# Search among point defects in crystals that contain potassium for a chosen substitution energy

This entry searches 8 point defects in crystals that contain potassium for a substitution energy of 2.0 eV, within 0.1 eV. Each candidate is calculated in turn with MACE-MPA-0+D3(BJ) in MACE.

Earlier calculations give the distance to the site's neighbours of each candidate. They are listed below.

```
candidate   crystal structure                                                             defect  mean distance to neighbours (Å)
CsKScAgCl6              F-43m                                         Hg-doped, cell of 40 atoms                             2.73
K2Be2AsP                P-6m2                                         Te-doped, cell of 24 atoms                             2.35
K2NaGaAs2                C2/c                                         Ti-doped, cell of 24 atoms                             2.51
K2ZrO3                   Pnma                                         Ca-doped, cell of 24 atoms                             2.52
KLiTe                  P4/nmm  As-doped, −1% biaxial strain in the (001) plane, cell of 24 atoms                             2.66
KNa4Cl5                  R-3m                                         Cd-doped, cell of 30 atoms                             2.77
KBr                 CsCl type                                         Se-doped, cell of 32 atoms                             3.30
K2O                       P-3                                          N-doped, cell of 27 atoms                             2.80
```

Within point defects in crystals that contain potassium, the substitution energy is mostly higher where the distance to the site's neighbours is larger. Earlier results show this trend. It guides which candidate comes next.

1. The first candidate is Ti-doped K2NaGaAs2. Its substitution energy comes out at -0.6 eV.
2. Too low. N-doped K2O is chosen next for its larger distance to the site's neighbours of 2.80 Å. The result is 5.1 eV.
3. Linear estimate from the last two results: distance to the site's neighbours of about 2.64 Å. Nearest remaining candidate: As-doped KLiTe, at 2.66 Å. Result: 2.0 eV.

This crystal is the match. The search took three runs.